We seek the biaxial strain in the (0001) plane at which GaAlAs2 (P3m1) has a minimum direct gap of 0.82 eV, within 0.01 eV. The answer comes from PBE calculations in FLEUR MaX-R8.1. These calculations start from structures relaxed beforehand with PBEsol. The available settings are -2.4, -1.6, -0.8 and 0 %. No others can be used.

First, a run at 0 %. It gives 0.74 eV. The search started from an extreme setting. That run gave a value that was too low. All remaining settings therefore lie on one side. The next choice was -0.8 %, which gave 0.82 eV. This is within the tolerance, and the search ends.